**Which of the elemental crystals has the wanted elastic constant C12?**

The goal here is to find, among 12 elemental crystals, a crystal with an elastic constant C12 of 32.09 GPa, within 7.00 GPa. Each candidate is calculated separately with PET-OMat-S in UPET.

We start from the mean nearest-neighbour distance of each candidate, which earlier calculations have already provided:

\begin{tabular}{lr}
\hline
candidate & mean nearest-neighbour distance (Å) \\
\hline
Sr (bcc) & 4.12 \\
Co (hcp) & 2.47 \\
Rh (Fd-3m) & 2.66 \\
Si (fcc) & 2.75 \\
K (bcc) & 4.56 \\
Pd (Fd-3m) & 2.73 \\
Bi (bcc) & 3.48 \\
Ta (P6/mmm) & 2.72 \\
Mg (fcc) & 3.19 \\
Ni (bcc) & 2.41 \\
In (Pm-3m) & 3.12 \\
Mg (R-3m) & 3.17 \\
\hline
\end{tabular}

Earlier results for elemental crystals show that those with a larger mean nearest-neighbour distance mostly have a lower elastic constant C12. We use this to guide the choice of the next candidate.

A first calculation for Co gives 100.95 GPa.

Since the result is above the target, we look for a larger mean nearest-neighbour distance. In, at 3.12 Å, gives 4.42 GPa.

Drawing a straight line through the previous two points, the target should be near a mean nearest-neighbour distance of 2.93 Å. The nearest remaining candidate is Si, at 2.75 Å, which gives 93.27 GPa.

After three runs, the search ends without a match. From the results so far and the rule that guided the search, the crystal we are looking for should have a mean nearest-neighbour distance between 2.75 Å and 3.12 Å. However, none of the untried candidates falls in that range. The closest result was that of In, at 4.42 GPa.